Using r2SCAN in VASP 6.6.1, we determine the biaxial strain in the (0001) plane at which AlFeBi2O6 (R3) attains a band gap of 1.751 eV, to within 0.004 eV. We compute this quantity only at 0, +1, +2 and +3 %.

The first run, at 0 %, gives 1.764 eV. Because the first run sits at an extreme setting and its value exceeds the target, every remaining candidate lies on one side. The next run uses +1 % and yields 1.744 eV. The results for 0 % and +1 % enclose the target of 1.751 eV, but the available settings do not allow a closer approach. The nearest result comes from +1 % and equals 1.744 eV. Linear interpolation gives an estimate of about +0.7 % for the target.